Calculations with AM05 in VASP 6.6.1 determine which biaxial strain in the (010) plane brings the band gap of Li3PO4 (Pnma) to 5.939 eV, within 0.010 eV. All calculations start from structures relaxed earlier with r2SCAN. The available settings are restricted to 0, +1, +2 and +3 %.

At +3 %, the first calculation yields 5.843 eV.

Because the starting setting lies at the edge of the range and its result is too low, the remaining settings all lie on one side. Of these, +1 % is run next and yields 6.028 eV.

Fitting a straight line to the last two results puts the target near +2.0 %. The run is made at +2 %, the nearest available setting, and gives 5.935 eV.

This meets the target of 5.939 eV within the tolerance, and the search is complete after three runs.